The task is to find the biaxial strain in the (0001) plane at which ZnSe (wurtzite) has a minimum direct gap of 2.16 eV, within 0.01 eV. The runs use HSE06@PBE in GPAW 26.7.0. The crystal structures were relaxed beforehand with a different method, PBEsol. Runs can be made only at 0, +1, +2 and +3 %. Settings in between cannot be run.

Start at 0 %. Result: 2.43 eV.

A value that is too high at an end setting leaves one direction open. The search takes that direction. +2 % gives 2.28 eV.

From the last two runs, a straight line puts the target at about +3.6 %. At +3 % the value is 2.16 eV.

The tolerance is met. The search stops here.